We seek, among 10 crystals that contain silicon, a crystal with a band gap of 4.960 eV to within 0.100 eV. Each candidate is calculated in turn with v2-sregTM, using VASP 6.6.1. It should be said that the structures were not relaxed in these calculations but had been relaxed beforehand with HSE06.

The table below lists the mean atomic mass, already known, for each of the candidates.

```
candidate,mean atomic mass (u)
ZrSiGeSnO8 (I-4m2),36.55
SiSe2 (C222_1),62.01
Si3N4 (P31c),20.04
SiS2 (C222_1),30.74
TiSiO4 (F-43m),23.32
ZnSiN2 (Pna2_1),30.37
ZrSiO4 (F-43m),30.55
Zr2SiGeO8 (I-4m2),34.26
HfSiO4 (F-43m),45.10
MgSiAs2 (I-42d),50.56
```

Earlier results for crystals that contain silicon show that those with a higher mean atomic mass mostly have a smaller band gap. This guides the choice among the candidates.

A first calculation, for Zr2SiGeO8, gives 4.846 eV. The value is below the target, and the next candidate is therefore SiS2, whose mean atomic mass of 30.74 u is lower. Its result is 2.855 eV. That SiS2 moves the result away from the target runs against the rule of thumb and indicates that more than the mean atomic mass is involved. The search continues from here. Being too low, this points towards a lower mean atomic mass. The candidate Si3N4, with a mean atomic mass of 20.04 u, gives 4.897 eV. That agrees with 4.960 eV within the tolerance, so this crystal is the one we were looking for.